# A wanted density for Hg2TeS (P-4m2) by adjusting the biaxial strain in the (001) plane

Calculations with r2SCAN in the unnamed plane-wave code are used to find the biaxial strain in the (001) plane at which the density of Hg2TeS (P-4m2) equals 7.615 g/cm³ within 0.004 g/cm³. The available settings are -1, -0.5, 0, +0.5 and +1 %. No other setting can be run.

First, +1 %: the run gives 7.575 g/cm³.
It is known that stretching a crystal usually lowers its density. Because the current value is too low, the next run used 0 % and obtained 7.613 g/cm³.
This is within the tolerance. The search is complete after two runs.